For Zr (hcp), a Fermi velocity of 3.337 ×10⁵ m/s is targeted, with a tolerance of 0.006 ×10⁵ m/s. The pressure is varied, and each setting is calculated with PBE in GPAW 26.7.0. The available runs cover the settings 0, 1.5, 3 and 4.5 GPa. No other setting can be run.

The search begins at 0 GPa, which gives 3.265 ×10⁵ m/s.

The first run was made at an extreme setting. Its result was too low. This left only the settings on one side as candidates. The next choice was 3 GPa, which gave 3.340 ×10⁵ m/s. This result lies within the tolerance, so the search ends here.